Using PBE0 in VASP 6.6.1, we look for the biaxial strain in the (001) plane that brings the minimum direct gap of BaSrTi2O6 (Cm) to 5.0 eV, within 0.1 eV. The calculations start from crystal structures that PBEsol has already relaxed. Here the calculation accepts only a few settings, namely 0, +1.5, +3 and +4.5 %.

The first run, at 0 %, gives 4.6 eV.

Our first choice is the setting at one end of the range, and the result is too low. Only one side is left to search. We continue with +3 %, which gives 5.0 eV.

This result meets the target within the tolerance, and the search ends.